At which strain along [100] under uniaxial stress does the uniaxial stress of SiGeO4 (Cmmm) come to 3.434 GPa, within 0.700 GPa? Calculations with PBEsol in VASP answer the question. For this question, the data set offers runs at -1.5, -0.75, +0.75 and +1.5 % and nowhere else.

We start at -0.75 % and obtain -3.792 GPa. The current value is too low, and more stretching needs more tensile stress. The search therefore continues with +0.75 %, where it finds 3.569 GPa. With this result inside the tolerance, the search is complete. Interpolating the results, we estimate that exactly 3.434 GPa occurs at about +0.722 %.